## Search over pressure for a set lattice parameter c of Ta3Nb3C2N4 (Cm)

The question is which pressure brings the lattice parameter c of Ta3Nb3C2N4 (Cm) to 7.5155 Å, within 0.0030 Å. Calculations with r2SCAN in the unnamed plane-wave code answer it. The set of possible settings is limited to 0, 2.5, 5 and 7.5 GPa.

At 2.5 GPa, the first result is 7.5487 Å. The value so far is too high. It is known that pressure usually shortens the lattice parameters. This points to 7.5 GPa. The run there gave 7.5138 Å. This run, at 7.5 GPa, hits the target with 7.5138 Å.